# Looking for the right effective electron mass among crystals that contain gallium

Here we have 12 crystals that contain gallium, and we want the one whose effective electron mass is 0.192 mₑ, within 0.020 mₑ. We'll compute effective electron mass candidate by candidate with PBE in VASP 6.6.1.

From earlier calculations we already know the band gap for every candidate. The table lists them.

```
candidate      structure  band gap (eV)
Sc2GaInO6          P-3m1          1.989
K2NaGaP2            Ibam          1.310
Mg2GaIn3O8          R-3m          1.881
Al5Ga4In3As12         P1          0.564
YScGa4N6              Cm          2.542
AlGa3Cu4O8         P-3m1          0.932
TaGaO4          I4_1/amd          3.642
Zn2Al2GaInO8        C2/m          2.340
AlGa3In2N6            Pm          0.557
GaBSbP               R3m          0.713
Ga6As5P             P3m1          0.327
Ga8As7P               Pm          0.295
```

So to pick the next candidate, we lean on what earlier results show for crystals that contain gallium: those with a larger band gap mostly have a larger effective electron mass.

Starting with K2NaGaP2, the result is 0.171 mₑ.

Since the result is below the target, we pick Sc2GaInO6 with its larger band gap of 1.989 eV. That gives 0.287 mₑ.

The value being too high, the search turns to Mg2GaIn3O8, which has a smaller band gap (1.881 eV). Its calculated value is 0.252 mₑ.

So here's where we ended up after three runs. Going by the results and the rule we searched with, the crystal we want should have a band gap between 1.310 eV and 1.881 eV. None of the candidates we haven't tried falls in that window, though. The closest we got was K2NaGaP2, at 0.171 mₑ.